Search over biaxial strain in the (001) plane for a chosen volume per atom of GaRu (CsCl type)

A volume per atom of 13.300 Å³, within 0.020 Å³, is targeted for GaRu (CsCl type) by varying the biaxial strain in the (001) plane. All runs were made in VASP 6.6.1 with HSE06. Apart from -1.5, -0.75, 0, +0.75 and +1.5 %, no settings are accessible to the runs.

The first run, at 0 %, gives 13.429 Å³. The value so far is too high. Since stretching a crystal usually gives it more volume, the next run uses -1.5 %, which gives 13.239 Å³. A linear estimate from the last two runs puts the target at about -1.02 %. The closest setting available, -0.75 %, was used and gives 13.351 Å³. The search ends without a match. The settings -1.5 % and -0.75 % are neighbours and bracket the target of 13.300 Å³, yet both results lie outside the tolerance. -0.75 % comes closest, giving 13.351 Å³, and linear interpolation places the target at about -1.09 %.